Finding a crystal with the right minimum direct gap among crystals that contain nitrogen

Let's find a crystal among 10 crystals that contain nitrogen whose minimum direct gap is 3.3 eV, within 0.1 eV. We run VASP 6.6.1 with LDA+SOC on one candidate at a time. Before any of this, the structures had already been relaxed with r2SCAN. Here is the mean atomic mass of each candidate, known before the search starts.

```
candidate	mean atomic mass (u)
HfZnN2 (P3m1)	68.0
Sr2SiGeN4 (I-4)	41.5
Mg2SiGeN4 (I-4)	25.7
Cd2SiGeN4 (I-4)	47.7
YN (P6_3/mmc)	51.5
MgHfN2 (P3m1)	57.7
Ba2SiGeN4 (I-4)	53.9
Ge2N2O (Cmc2_1)	37.9
HfCdN2 (P3m1)	79.7
Ca2SiGeN4 (I-4)	29.6
```

For crystals that contain nitrogen, earlier results suggest that a higher mean atomic mass mostly goes with a smaller minimum direct gap. That tells us which candidate to try. Starting with Ca2SiGeN4, the minimum direct gap is 3.7 eV. The result exceeds the target, so a higher mean atomic mass is needed. Sr2SiGeN4 has 41.5 u and gives 3.4 eV. This result is close enough to 3.3 eV, which makes it the crystal we were after.